# Li2SnO3 (Cmc2_1): setting the lattice parameter c by changing the share of O replaced by S

This search looks for the share of O replaced by S at which the lattice parameter c of Li2SnO3 (Cmc2_1) comes to 6.133 Å, within 0.060 Å. Each run uses PBEsol in SIESTA. Only the values 0, 16.7, 66.7, 83.3 and 100 % can be sampled in the calculations.

The starting point is 16.7 %. It gives 5.389 Å. This is too low. One run does not show which way to go, so a second run is made at 0 %. It gives 5.109 Å. A linear estimate from the last two runs puts the target near 61 %. The closest setting is 66.7 %. It gives 5.881 Å. From a straight line through the last two points, the target lies at about 88 %. The run at 83.3 % gives 6.105 Å. This meets the target of 6.133 Å within the tolerance. The search ends.